We sought the biaxial strain in the (001) plane at which the minimum direct gap of AlGa2P3 (I-4m2) reaches 2.564 eV, within 0.020 eV, using HSE06@PBE calculations in GPAW. The structures employed here were taken from earlier relaxations performed with PBEsol. Runs are available at -1.5, -0.75, 0, +0.75 and +1.5 % and at no other settings.

At 0 %, the calculated value is 2.506 eV.

As the result lies below the target and one point alone does not show which way to proceed, we tried -0.75 % next, obtaining 2.561 eV. This lies within the tolerance, and the search ends here.